Search over biaxial strain in the (0001) plane for a target minimum direct gap in Al2O3 (R-3c)

At which biaxial strain in the (0001) plane does the minimum direct gap of Al2O3 (R-3c) come to 6.904 eV, within 0.020 eV? We answer this with calculations using r2SCAN in GPAW. The crystal structures stem from an earlier relaxation with PBEsol. The setup permits runs at -0.5, 0, +0.5 and +1 %. No intermediate or further settings enter the calculation.

We begin with a run at 0 %. It gives 7.063 eV. Too high. A single run gives no direction, so we add a run at -0.5 %, which yields 7.211 eV. A straight line through the last two runs reaches the target at about +0.54 %. The nearest available setting is +0.5 %, and it gives 6.904 eV. With this result inside the tolerance around the target of 6.904 eV, the search concludes after three runs.